### Crystals that contain titanium: selection by mean nearest-neighbour distance

Sought: a crystal, out of 10 crystals that contain titanium, whose mean nearest-neighbour distance is within 0.02 Å of 2.62 Å. Method: rev-vdW-DF2. Program: CP2K 2026.2. One candidate per run.

The following table gives the mean atomic mass, known beforehand, for every candidate.

```
candidate   structure  mean atomic mass (u)
TiNbCN         P4/mmm                    42
Ti3WTe8          Imm2                   112
HfTiNb2Si4       Pmmm                    66
ZrTiN2         P4/mmm                    42
TiTaSi          P-62m                    86
ZrHfTiSe6          R3                    88
TiMo3S8         P-6m2                    49
Ti2AlMo       Heusler                    55
TiSiC2           P3m1                    25
TiCu2AgMo        I4mm                    76
```

Earlier results for crystals that contain titanium show that those with a higher mean atomic mass mostly have a larger mean nearest-neighbour distance. This guides the choice of candidates.

1. Starting with TiNbCN gives 2.19 Å.
2. Since the result falls short of the target, the search turns to TiTaSi, whose mean atomic mass is higher, at 86 u. Its result is 2.57 Å.
3. A straight line through the previous two results gives a mean atomic mass of about 92 u for the target. Next is ZrHfTiSe6 (88 u), the nearest remaining, with 2.62 Å.

This crystal satisfies the tolerance for the target value 2.62 Å, which ends the search after three runs.